Among 11 crystals that contain silicon, we look for a band gap of 1.28 eV. A deviation of up to 0.10 eV is accepted. Candidates are calculated one by one with TPSS, using VASP. The crystal structures were relaxed beforehand with PBEsol.

The table below gives the mean atomic mass of all candidates. These values are known beforehand.

| candidate | mean atomic mass (u) |
|---|---|
| Zr3Cu4Si2 (P-62m) | 64.89 |
| FePt3Si4 (R3) | 94.18 |
| Zr2SiAs (Pmn2_1) | 71.36 |
| TaSiC2 (P3m1) | 58.26 |
| NiPdSi2 (P2_1) | 55.32 |
| ZrHfSi2O8 (I-4m2) | 37.82 |
| Si3Ge3N8 (R3) | 29.59 |
| HfSi5N8 (I-4) | 30.78 |
| In8SiGeO16 (P-1) | 49.05 |
| TiSiN2O (Cc) | 23.99 |
| Si2GeSnO8 (Cmm2) | 31.29 |

Earlier results for crystals that contain silicon show that a higher mean atomic mass mostly goes with a smaller band gap. This guides the choice.

First candidate: Zr3Cu4Si2. Result: 0.00 eV.

Below the target. Next candidate: In8SiGeO16, with a lower mean atomic mass of 49.05 u. Result: 1.26 eV.

So this is the crystal we were looking for.